## Search over thickness of a film with (11-20) faces for a wanted ionisation energy of AlIn2Sb2As (P3m1)

Runs with r2SCAN+rVV10 in VASP were made to find the thickness of a film with (11-20) faces at which AlIn2Sb2As (P3m1) had an ionisation energy of 5.248 eV, within 0.010 eV. Before these calculations, the structures had been relaxed with PBEsol. Runs were possible only at the following settings: 4.4, 6.6, 8.9 and 11.1 Å.

Starting at 11.1 Å, the calculated value was 5.014 eV. A value that was too low came from the first run, which had used the setting at the end of the range. The search therefore continued with 8.9 Å on the only side left, and this run gave 5.061 eV. The direction was right but the distance too short, so 4.4 Å was tried next and gave 5.244 eV. This value was accepted as within the tolerance, which ended the search.